### Searching films that contain tin for a target ionisation energy

We searched 15 films that contain tin for an ionisation energy of 4.629 eV (tolerance 0.100 eV), calculating one candidate after another with r2SCAN in VASP. Earlier calculations give the band gap of each candidate:

```
candidate          crystal structure              film  band gap (eV)
Si5Sn(11-20)                    P3m1   6.0 Å, H-capped          1.698
SnPb4Se3S2(11-20)               R-3m             4.2 Å          1.627
Rb2SnCl6(111)                  Fm-3m            17.5 Å          3.184
SnPb4Te3S2(11-20)               R-3m             4.4 Å          1.530
ZnSi2SnO6(001)                  C2/c            10.2 Å          3.196
SnC(110)                 zinc blende   9.0 Å, H-capped          2.054
GeSnSeS(11-20)                   R3m             4.0 Å          1.355
SiSn(0001)                     P-6m2  20.9 Å, H-capped          0.464
ZrSnS4(110)                     Imma            10.3 Å          1.387
CdSnO3(11-20)                    R-3             8.2 Å          1.686
Li2SnF6(10-10)                 P-31m            17.5 Å          6.378
SnO2(001)                      Fd-3m             4.5 Å          1.767
Si3Sn(100)                      P2/m  11.4 Å, H-capped          0.721
SiGeSn2(11-20)                  P3m1   4.2 Å, H-capped          2.534
Si2Ge3Sn(11-20)                 P3m1   6.1 Å, H-capped          1.703
```

Going by earlier results for films that contain tin, candidates with a larger band gap should mostly have a higher ionisation energy, so the choice is made on that basis. For Li2SnF6(10-10), the first candidate, the ionisation energy is 9.342 eV. The value is too high, so the next candidate, SnPb4Te3S2(11-20), has a smaller band gap (1.530 eV). It yields 4.914 eV. A straight line through the last two results puts the target at a band gap of about 1.218 eV. Of those left, GeSnSeS(11-20) comes nearest (1.355 eV), and it gives 5.029 eV. GeSnSeS(11-20) does not follow the rule of thumb: its result lies further from the target, so the band gap alone is not enough. We continued. As the result exceeds the target, the search moves to a smaller band gap. The next candidate, Si3Sn(100) (0.721 eV), yields 4.578 eV. That identifies the crystal sought, and no further candidates are needed.